# Longitudinal speed of sound among crystals that contain ruthenium

In this part we want to find which of 16 crystals that contain ruthenium has a longitudinal speed of sound of 6.195 km/s, within 0.070 km/s. The longitudinal speed of sound is calculated for one candidate at a time with PET-OMat-S in UPET. We already have the mean atomic mass for all candidates. It is given in the following table.

```
candidate,mean atomic mass (u)
TaRu6W (P4/mmm),121.40
MgRuO3 (R-3),34.67
Rh2Ru5 (C2/m),101.60
TiRu (CsCl type),74.47
NiRu3 (Cu3Au type),90.48
Fe4CoNi5Ru2 (I4mm),64.83
FeRuSi4 (Pmma),44.88
Ni2Ru2Si3Ge (Pm),59.55
NiRhRu (P3m1),87.56
Hf3Ru3BiAsP (P-6),128.17
Ti2NbRu3 (P4/mmm),81.97
Al4CoNiRu2 (R-3m),53.46
VRuSb (half-Heusler),91.26
ZrPtRuSi2 (I-4m2),88.71
TaCoNiRu (Pmmm),99.91
MnCoRu2 (P3m1),79.00
```

Our choice was guided by earlier results for crystals that contain ruthenium, where those with a higher mean atomic mass mostly have a lower longitudinal speed of sound.

The first candidate is Hf3Ru3BiAsP, and its longitudinal speed of sound comes out as 4.350 km/s. Since this is too low, the next candidate should have a lower mean atomic mass. We chose Ni2Ru2Si3Ge (59.55 u) and got 6.176 km/s. This matches 6.195 km/s within the tolerance, so the search is over.